**Strain along [010] under uniaxial stress as a route to a target uniaxial stress in TiMo2 (Fmmm)**

For TiMo2 (Fmmm), we seek the strain along [010] under uniaxial stress at which the uniaxial stress comes to -1.856 GPa within 0.300 GPa, using PET-OMAD-S calculations in UPET. Calculations are available only at -2, -1, +1 and +2 %, so the answer must be chosen from these settings.

Starting at -2 % gives -3.163 GPa. The value so far is too low. Since more stretching needs more tensile stress, the next run uses -1 %, which gives -1.662 GPa. This agrees with the target of -1.856 GPa within the tolerance, so the search ends after two runs. Interpolating between the calculated settings, -1.856 GPa itself corresponds to roughly -1.13 %.